Which of 10 crystals that contain yttrium has a formation energy of -0.923 eV/atom, within 0.040 eV/atom? The formation energy is calculated for one candidate at a time, with PBEsol in VASP 6.6.1. Table of mean nearest-neighbour distances, one per candidate, from earlier calculations:

```
candidate             mean nearest-neighbour distance (Å)
YNi2Si2 (I4/mmm)                                   2.4282
Y2Zn17 (R-3m)                                      2.5795
Y2Al5N7 (R-3m)                                     2.1206
YHf2 (R-3m)                                        3.0934
Y3ScS4 (Pm-3m)                                     2.6985
YScGe (I4/mmm)                                     2.9192
YIr2 (cubic Laves)                                 2.8024
YSnSbS4 (I-4m2)                                    2.6972
YPtBi (half-Heusler)                               2.8789
ErYAg6 (R-3m)                                      2.9375
```

For crystals that contain yttrium, earlier results link mean nearest-neighbour distance and formation energy. A larger mean nearest-neighbour distance mostly means a higher formation energy. The next candidate is chosen on that basis.

First: YHf2. Result: 0.123 eV/atom.

The value is too high, so the search moves to a smaller mean nearest-neighbour distance. Y2Zn17 has 2.5795 Å, and its result is -0.259 eV/atom.

That is too high. Next comes a crystal with a smaller mean nearest-neighbour distance: YNi2Si2, at 2.4282 Å. It gives -0.927 eV/atom.

This crystal fits. The search is complete after three runs.